The aim is to find, among 13 crystals of three elements, a crystal whose maximum zone-centre phonon frequency without LO shift equals 215 cm⁻¹ to within 30 cm⁻¹. Candidates are evaluated successively by PBEsol calculations with GPAW.

The volume per atom of each candidate, known from earlier calculations, is listed below.

```
candidate                  volume per atom (Å³)
CrMoC2 (P-3m1)                            9.249
TiSn3S8 (R-3m)                           22.169
CaLiGa (P-6m2)                           22.715
Mn2Al3Co (P4/mmm)                        12.321
NbVN2 (Pmm2)                              9.558
AlInSe2 (I4/mcm)                         23.727
MgSiN2 (I-42d)                           10.669
K5LiSe3 (P-62m)                          34.392
NbWO4 (Cmmm)                             11.273
RbK5Br6 (C2/m)                           35.756
ZnSiN2 (R3m)                             10.467
MoPbO3 (cubic perovskite)                12.515
Ti3MoC4 (I4/mmm)                          9.910
```

The choice of the next candidate is informed by earlier results for crystals of three elements, in which the maximum zone-centre phonon frequency without LO shift tends to be lower where the volume per atom is larger.

The search starts with NbWO4, which gives 682 cm⁻¹. This result is too high, so a crystal with a larger volume per atom is chosen next: AlInSe2, with a volume per atom of 23.727 Å³. It gives 234 cm⁻¹. This crystal is therefore the one sought, and the search ends after two runs.